# Finding the biaxial strain in the (100) plane that gives Ta2MnSnO8 (C2/m) the desired density

This section follows a search for the biaxial strain in the (100) plane that brings the density of Ta2MnSnO8 (C2/m) to 5.953 g/cm³, with a tolerance of 0.010 g/cm³, based on PBE runs in CP2K. Runs are available at 0, +0.8, +1.6 and +2.4 % and at no other settings, which means the setting in question can only be one of these.

The first run, at 0 %, gives 6.041 g/cm³. It is known that stretching a crystal usually lowers its density. With the current value too high, this pointed the search toward +0.8 %, and the run there gave 5.981 g/cm³.

The result moved toward the target without reaching it, so the search goes on to +1.6 %, where the value is 5.921 g/cm³. The settings +0.8 % and +1.6 % sit next to each other and their results enclose 5.953 g/cm³, but both fall outside the tolerance. Of the two, +0.8 % comes closest, at 5.981 g/cm³. A straight line drawn between the results meets the target at roughly +1.17 %.